# Finding the biaxial strain in the (100) plane that gives In2Si2O7 (C2/m) a target volume per atom

Which biaxial strain in the (100) plane brings the volume per atom of In2Si2O7 (C2/m) to 12.61 Å³, within 0.01 Å³? The answer is sought with PBE+D3(BJ) in SIESTA. Calculations are available only at the following settings: 0, +0.75, +1.5 and +2.25 %.

The first run, at 0 %, gives 12.32 Å³. The value so far is too low. Since stretching a crystal usually gives it more volume, the next run moves to +1.5 %, which gives 12.51 Å³.

The last two runs, joined by a straight line, point to about +2.29 %. The run at +2.25 %, the nearest setting, gives 12.61 Å³. The result is close enough to the target of 12.61 Å³, and the search stops here.

Each run mentioned so far appears in the table below, listed in the order of calculation.

```
strain (%)  volume per atom (Å³)
0                          12.32
1.5                        12.51
2.25                       12.61
```